At which biaxial strain in the (111) plane does the density of states near the Fermi level of Cu3AsS4 (P-43m) reach 0.296 states/eV per atom, within 0.004 states/eV per atom? This is answered here by calculations with r2SCAN in the unnamed plane-wave code. The runs were limited to 0, +1, +2 and +3 %, and any answer has to be chosen from among these settings.

Run one is made at 0 %. It gives 0.277 states/eV per atom.

Run one used an extreme setting and fell short of the target. With only one direction left to try, +1 % came next and gave 0.295 states/eV per atom. This is close enough to 0.296 states/eV per atom to stop, after two runs in total.